The aim was to find the pressure that brings the band gap of GeO2 (rutile) to 3.807 eV, within a tolerance of 0.030 eV, on the basis of GLLB-SC calculations carried out in GPAW 26.7.0. Prior to these calculations, all structures were relaxed with PBEsol. Runs can be carried out only at 0, 3, 6 and 9 GPa, with no intermediate settings.

Starting at 0 GPa, we obtain 3.444 eV. With the first run placed at one end of the range of settings and its result too low, all remaining candidates lie on a single side. Among them, 3 GPa comes next, and it gives 3.623 eV. According to a linear estimate from the last two runs, the target is reached at about 6.1 GPa. At 6 GPa, the closest available setting, we find 3.802 eV. With this result inside the tolerance, the search stops, having taken three runs in total.